The pressure at which H4C9N2O (C2/m) reaches the wanted minimum direct gap

To find the pressure that gives H4C9N2O (C2/m) a minimum direct gap of 1.37 eV (within 0.01 eV), I ran VASP with optB86b-vdW at several settings. I didn't relax the structures with the method used here. They had been relaxed with r2SCAN+D3(BJ) beforehand. We can only run it at 0, 1, 2 and 4 GPa.

I started at 0 GPa. That gave 1.45 eV.

My first run was at an end of the range. The value came out too high. That leaves settings on one side only, so I moved to 2 GPa. It gives 1.31 eV.

A straight line through the two latest results hits the target near 1.1 GPa. The nearest setting is 1 GPa, and there the result was 1.37 eV.

This lies within the tolerance of the target. The search took three runs.